For 11 crystals of space group Cm that contain nitrogen, the band gap is computed one by one with HSEsol using the unnamed code, until a value of 2.197 eV within 0.100 eV is found. All crystal structures had first been relaxed with PBE before the values were calculated. The mean atomic mass of each candidate is already known and is listed below.

```json
[
  {"candidate": "AlGa2In3N6", "mean atomic mass (u)": 49.58},
  {"candidate": "Y2TaNO8", "mean atomic mass (u)": 41.73},
  {"candidate": "InAlN2", "mean atomic mass (u)": 42.45},
  {"candidate": "Ti4SN4O", "mean atomic mass (u)": 29.56},
  {"candidate": "Sc2AlGa3N6", "mean atomic mass (u)": 34.18},
  {"candidate": "ScAl2Ga2InN6", "mean atomic mass (u)": 36.44},
  {"candidate": "Al2In6SbN7", "mean atomic mass (u)": 60.17},
  {"candidate": "GaIn2N3", "mean atomic mass (u)": 56.90},
  {"candidate": "ScAlIn4N6", "mean atomic mass (u)": 51.27},
  {"candidate": "GaAlN2", "mean atomic mass (u)": 31.18},
  {"candidate": "AlGaIn3P3N2", "mean atomic mass (u)": 56.21}
]
```

The choice is guided by earlier results for crystals of space group Cm that contain nitrogen, in which the band gap is mostly smaller where the mean atomic mass is higher.

A first calculation is made for AlGa2In3N6, giving 1.577 eV. Since the result is too low, a lower mean atomic mass is required. The candidate InAlN2 (42.45 u) gives 2.149 eV. This is the crystal that was sought, and the search ends after two runs.